Among 10 crystals of space group R-3m, one with an elastic constant C11 of 491.67 GPa ± 20.00 GPa is sought. Each candidate is calculated in turn, using SevenNet-l3i5 in SevenNet. Previously calculated volumes per atom of the candidates are as follows.

```
candidate   volume per atom (Å³)
GaCu2Ag4Si                  15.9
CaPbF4                      16.0
Cs2LiLuCl6                  30.1
Hf2Ta2NbC5                  11.8
NiRuGe4                     16.2
AuHg2PtGe2                  22.8
BaPbF4                      19.3
Ta2Al3Co                    14.7
Cu3AuO2                     14.0
Re2W3                       15.7
```

Earlier results for crystals of space group R-3m show that those with a larger volume per atom mostly have a lower elastic constant C11. This guides the choice of candidates.

First candidate: AuHg2PtGe2. Its elastic constant C11 is 60.77 GPa.

Below target. Cu3AuO2, whose volume per atom is smaller at 14.0 Å³, gives 114.24 GPa.

That is too low. Next comes a crystal with a smaller volume per atom: Hf2Ta2NbC5, at 11.8 Å³. It gives 487.17 GPa.

Hf2Ta2NbC5 meets the target of 491.67 GPa with 487.17 GPa, after three runs.